For CuAgSn (I4mm), the pressure giving a Fermi velocity of 10.03 ×10⁵ m/s within 0.02 ×10⁵ m/s is located with PBE calculations in SIESTA. The accessible settings are limited to 0, 4, 8 and 16 GPa.

The first run, at 16 GPa, gives 10.29 ×10⁵ m/s. The first run used an extreme setting and gave a value above the target, so only settings on one side remain. The next is 8 GPa, which gives 10.14 ×10⁵ m/s. A straight line through the last two runs reaches the target at about 2.1 GPa. The nearest available setting, 4 GPa, gives 10.03 ×10⁵ m/s. This meets the target within tolerance, which ends the search.